The question here is what pressure brings the lattice parameter a of KNa2Sb (Heusler) to 7.42 Å, to within 0.02 Å. Calculations with PET-MAD-S 1.6 in UPET answer it. For this check, the available settings are 0, 1.5, 3 and 6 GPa, so the answer has to come from one of those.

At 0 GPa the result is 7.69 Å.
Pressure usually shortens the lattice parameters. Given that the value is too high, 1.5 GPa is the sensible next setting, and it gives 7.53 Å.
A straight line through the last two runs reaches the target at about 2.5 GPa. The nearest available setting is 3 GPa, which gives 7.41 Å.
Close enough to the target of 7.42 Å. Done after three runs.